For InCuSeS (P3m1), the question is which share of In replaced by Ga gives a lattice parameter a of 3.95 Å, to within 0.01 Å. It is answered with PBEsol calculations in VASP. Runs can be performed only at 0, 33.3, 66.7 and 100 %.

First run: 3.99 Å at 0 %. Too high at the first, end-of-range setting. That leaves settings on one side only. The next, 66.7 %, gives 3.90 Å. From the last two runs, a linear estimate places the target at roughly 30 %. The run at 33.3 %, the nearest setting, yields 3.95 Å. That is close enough to 3.95 Å, and the search finishes here.